## Search over biaxial strain in the (010) plane for a chosen band gap of Si15Ge (Amm2)

Using PBEsol in VASP, I searched for the biaxial strain in the (010) plane at which Si15Ge (Amm2) has a band gap of 0.307 eV, to within 0.020 eV. The available runs cover -2.4, -1.6, -0.8 and 0 % and nothing in between.

The first run, at 0 %, gives 0.427 eV. My first run used a setting at one end of the available range, and the value came out too high. That left only the settings on one side. I ran -1.6 % next, and it gave 0.166 eV. The linear estimate from the last two points is -0.74 %. I take -0.8 % as the nearest available setting. It gives 0.318 eV. That is close enough, so no further runs were needed.

All runs described above are listed below in the order I made them.

| strain (%) | band gap (eV) |
|---|---|
| 0 | 0.427 |
| -1.6 | 0.166 |
| -0.8 | 0.318 |